Which of the crystals of space group P4/mmm meets a target density

Among 15 crystals of space group P4/mmm, one with a density of 6.995 g/cm³, within 0.100 g/cm³, is sought. Each candidate gets a separate SevenNet-l3i5 calculation in SevenNet 0.13.0.

The candidates and their known mean atomic masses:

```
candidate,mean atomic mass (u)
TiMnZn2O6,33.0
CsLaBi2O7,72.9
LuAl2InO6,44.0
KLaTi2O6,37.0
ZnCdO2,52.4
SrTi2PbO6,48.7
Ba2AlSbO6,51.9
CoNi6Pt,75.8
LaTi2BiO6,54.0
Na2Hf2O5,53.7
ZrSiO4,30.6
AlNi2Cu,52.0
GaAlN2,31.2
Al3Cu,36.1
ZrHfCd2O6,59.1
```

Among crystals of space group P4/mmm, earlier results link a higher mean atomic mass to a higher density in most cases. The search uses this. First calculated is Al3Cu: 4.001 g/cm³. Too low, so the search moves to a higher mean atomic mass and takes ZrHfCd2O6 (59.1 u), which yields 6.957 g/cm³. ZrHfCd2O6 meets the target with 6.957 g/cm³, after two runs.